## Screening crystals that contain oxygen by their mean nearest-neighbour distance

Here we search 9 crystals that contain oxygen for one whose mean nearest-neighbour distance comes to 1.858 Å within 0.010 Å. Calculations with PBEsol in SIESTA 5.4.2 are run for one candidate at a time.

We do not need to calculate the mean atomic mass, because it is already known for all candidates, and the table lists it.

```
candidate  structure  mean atomic mass (u)
WMoO4           P2/c                  57.3
Pd2PbO3         Cmmm                  78.0
MgSi2SnO7         C2                  28.3
VCoO4           Cmmm                  29.0
Ca3SiO          Imma                  32.9
VO2         I4_1/amd                  27.6
AlAgO2          R-3m                  41.7
HfV3O8          P2/m                  38.3
NbVO4             Pc                  34.6
```

For crystals that contain oxygen, earlier results show that the mean atomic mass and the mean nearest-neighbour distance mostly rise together, so that a higher mean atomic mass goes with a larger mean nearest-neighbour distance. We used this trend to pick the next candidate.

We start with NbVO4. Its mean nearest-neighbour distance is 1.936 Å.

That lies above the target, so we move to VCoO4, which has a lower mean atomic mass of 29.0 u. The calculation gives 1.865 Å.

That matches the target of 1.858 Å, and so this crystal is the one sought. The search took two runs in total.